We want the mean nearest-neighbour distance of AlGaAsP (Pmc2_1) to be 2.368 Å, give or take 0.001 Å. The setting we change is the pressure. Each run is a PBEsol calculation in VASP 6.6.1. Keep the available settings in mind. They are 0, 0.5, 1, 1.5 and 2 GPa, and nothing in between.

The first try is at 0 GPa, and it gives 2.386 Å. With the value too high, we look to what we know: pressure usually brings the atoms closer together. This points to 1 GPa, which gives 2.377 Å. The linear estimate from the last two runs is about 2.00 GPa. The nearest setting is 2 GPa. There we get 2.368 Å. That is within the tolerance, so the search stops here.